Locating the thickness of a hydrogen-capped film with (11-20) faces at which SiC (wurtzite) attains a target band gap

Calculations with PBEsol, performed in GPAW 26.7.0, are used to determine the thickness of a hydrogen-capped film with (11-20) faces at which the band gap of SiC (wurtzite) equals 2.889 eV to within 0.030 eV. Calculations are available only at the following settings: 6.2, 7.7, 9.2 and 10.8 Å.

The initial setting is 9.2 Å. This gives 2.682 eV. The result lies below the target. To establish which way to proceed, the calculation is repeated at 7.7 Å, with the result 2.893 eV. This value satisfies the tolerance, and the search therefore ends.